# Target band gap among sheets that contain selenium

The question here is which of the 12 sheets that contain selenium comes to a band gap of 2.414 eV, to within 0.080 eV. Calculations are done one candidate at a time, with rSCAN in VASP. The candidates and their mean nearest-neighbour distances, as obtained in earlier calculations, are as follows:

| candidate | mean nearest-neighbour distance (Å) |
|---|---|
| ZrSe2 | 2.7154 |
| In3BiTe3Se3 | 2.7775 |
| BiSbSe3 | 2.8637 |
| InSbTe2Se | 2.9043 |
| CdSe | 2.5539 |
| SbAsTe2Se | 2.8631 |
| WSe2 | 2.5344 |
| SnSe | 2.7162 |
| GaSe | 2.4576 |
| PbSe | 2.7935 |
| Sc3BiTe3Se3 | 2.7519 |
| InSe | 2.6507 |

Earlier work on sheets that contain selenium suggests that their mean nearest-neighbour distances and band gaps mostly move in opposite directions, a larger mean nearest-neighbour distance going with a smaller band gap. That guided the selection here.

A first calculation for BiSbSe3 returns 0.889 eV. The value is below the target, so CdSe is chosen for its smaller mean nearest-neighbour distance of 2.5539 Å. Its result is 1.616 eV. As the result falls short of the target, the next candidate has a smaller mean nearest-neighbour distance. GaSe (2.4576 Å) yields 2.379 eV. The result lies within the tolerance, which makes this the crystal being looked for.